Using VASP 6.6.1 with PBEsol, we search for the pressure that brings the Fermi velocity of Ti (bcc) to 3.41 ×10⁵ m/s within 0.03 ×10⁵ m/s. No setting other than 0, 5, 10 and 20 GPa can be sampled.

The search begins at 0 GPa, with a result of 3.12 ×10⁵ m/s. The opening run at the edge of the range produced a value that is too low. With one side excluded, the search continues at 5 GPa, which yields 3.27 ×10⁵ m/s.

The last two results, joined by a straight line, meet the target at roughly 9.7 GPa. At 10 GPa, the nearest setting, the calculation yields 3.43 ×10⁵ m/s. No further adjustment is required, as this result meets the tolerance.